For GeS (Pnma), we look for the number of layers that brings the mean nearest-neighbour distance to 2.443 Å, within 0.002 Å. Each run uses rev-vdW-DF2 in Quantum ESPRESSO. We can only run calculations at 1, 2, 3 and 4 layers, so those are the settings we have to work with.

We start at 2 layers and get 2.435 Å.

That lands below the target. To see which way to go, we run a second time at 4 layers and get 2.449 Å.

Now the target sits between the results at 2 layers and 4 layers, so we run 3 layers, which lies between them, and get 2.443 Å.

Close enough: the result sits within the tolerance, so the search ends here.